Here the task is to pick, out of 14 crystals that contain tin, one whose band gap is 0.52 eV, within 0.08 eV. Each candidate is run separately with vdW-DF2 in SIESTA. For the structures themselves, a prior relaxation with PBE was used. The table lists the known mean atomic mass for each candidate.

| candidate | structure | mean atomic mass (u) |
|---|---|---|
| Mg3ZnSi2Sn2N8 | C2 | 34.0 |
| GeSnS2 | Cm | 63.9 |
| MgZn3Si2Sn2N8 | C2 | 39.1 |
| Cs2SnI4Br2 | I4/mmm | 116.9 |
| MgSnN2 | P3m1 | 42.8 |
| BaSnO3 | Imma | 60.8 |
| MgZnSiSnN4 | I-4 | 36.6 |
| SnO2 | P3_121 | 50.2 |
| WSnO5 | Pmn2_1 | 54.6 |
| BaSnN3 | cubic perovskite | 59.6 |
| GeSnO4 | Cmmm | 42.6 |
| InNiAuSn | P3m1 | 122.3 |
| BaSnS3 | Imma | 70.4 |
| NiAuSn8 | C222 | 120.5 |

The choice is guided by a trend seen in earlier results for crystals that contain tin: a higher mean atomic mass mostly goes with a smaller band gap.

1. For MgSnN2, the first candidate, the calculation gives 0.00 eV.
2. To bring the value up, Mg3ZnSi2Sn2N8 is next, as its mean atomic mass is lower (34.0 u). The result is 2.13 eV.
3. Drawing a straight line through the last two points, the target sits near a mean atomic mass of 40.7 u. The closest remaining candidate is MgZn3Si2Sn2N8 at 39.1 u, which gives 1.71 eV.
4. That is too high, so a crystal with a higher mean atomic mass comes next: GeSnO4, whose mean atomic mass is 42.6 u. It gives 0.34 eV.

After four runs, I have to report no hit. The guiding rule, together with what the runs gave, puts the mean atomic mass of the wanted crystal between 39.1 u and 42.6 u, with 0.52 eV as the aim. No candidate left untried falls there. Nearest was GeSnO4, with 0.34 eV.